Using MACE-MPA-0 in MACE 0.3.16, we vary the biaxial strain in the (0001) plane for B5As2P3 (R3m) until its mean nearest-neighbour distance comes to 1.9913 Å, within 0.0010 Å. Runs are possible only at the following settings: 0, +1, +2 and +3 %.

At 0 %, the first result is 1.9889 Å. The current result is too low. We know that stretching a crystal usually moves its atoms apart, so we move to +2 %, and the value there is 2.0011 Å. Since the target falls between the runs at 0 % and +2 %, the next run is at +1 %, in between. The result is 1.9951 Å. The search stops without a setting that hits 1.9913 Å within the tolerance. The results for the neighbouring settings 0 % and +1 % bracket the target, and 0 % is the closer of the two, at 1.9889 Å. A linear estimate places the target at roughly +0.4 %.